The target here is a density of 10.02 g/cm³ for Co2Rh (P-6m2), accepted within 0.01 g/cm³. Runs at different values of the strain along [0001] under uniaxial stress are calculated with MACE-MPA-0 in MACE until one meets it. Only the settings -2, -1, 0, +1 and +2 % can be computed.

A first run is made at 0 %. It gives 9.91 g/cm³. So far the value is too low. It is known that stretching a crystal usually lowers its density, and this points to −2 % as the next setting. The run there returns 10.01 g/cm³. This result is within the tolerance, so the search ends here.